The biaxial strain in the (001) plane is sought at which TiVO4 (I-4m2) has a density of 3.92 g/cm³, within 0.01 g/cm³, using calculations with PBE in VASP 6.6.1. Calculations are available only at 0, +1.2, +2.4 and +3.6 %.

The search starts at 0 %, which gives 3.97 g/cm³. The value so far is too high. Since stretching a crystal usually lowers its density, the next setting is +2.4 %, which gives 3.92 g/cm³. The run at +2.4 %, with 3.92 g/cm³, meets the target of 3.92 g/cm³.